**Screening films with (11-20) faces by band gap**

Which of these 13 films with (11-20) faces has a band gap of 2.000 eV, to within 0.100 eV? We find out by calculating candidates one after another with r2SCAN+D3(BJ) in the unnamed plane-wave code. Earlier calculations give the following mean nearest-neighbour distance for each candidate.

```
candidate             crystal structure                    film  mean nearest-neighbour distance (Å)
MgTiO3(11-20)                       R3c                   7.6 Å                               1.8716
ZnGeO3(11-20)                       R-3                   7.5 Å                               1.8685
BaAgBi(11-20)                  P6_3/mmc                   9.8 Å                               3.0133
GaInP2(11-20)                      P3m1                   8.0 Å                               2.3757
CuScO2(11-20)                  P6_3/mmc                   6.5 Å                               1.8598
MgGeN2(11-20)                      P3m1                   6.5 Å                               1.8407
InBiO3(11-20)                       R3c                  11.7 Å                               2.1211
Ag(11-20)                      P6_3/mmc                   5.7 Å                               2.8064
CaRu2O6(11-20)                    P-31m                   7.8 Å                               1.9009
MoSi2(11-20)                     P6_222                   8.4 Å                               2.5091
InGaZnO4(11-20)                     R3m                   6.6 Å                               1.9292
Zn5Be15Te2S18(11-20)                  –  9 Å, Te at the surface                               2.0857
Al3GaO6(11-20)                      R-3                   9.8 Å                               1.8029
```

Earlier work on films with (11-20) faces gives a useful rule of thumb: larger mean nearest-neighbour distance, mostly smaller band gap. That is what steers the next pick.

Starting with CuScO2(11-20), we get a band gap of 2.519 eV.

Above target, so on to Zn5Be15Te2S18(11-20), where the mean nearest-neighbour distance is larger (2.0857 Å). It gives 2.871 eV.

The result for Zn5Be15Te2S18(11-20) moved away from the target, against the rule of thumb, so mean nearest-neighbour distance is clearly not the whole story. We carry on. Since the value is too high, we try GaInP2(11-20), which has a larger mean nearest-neighbour distance of 2.3757 Å. Result: 1.954 eV.

This crystal fits the requirement, which wraps up the search after three runs.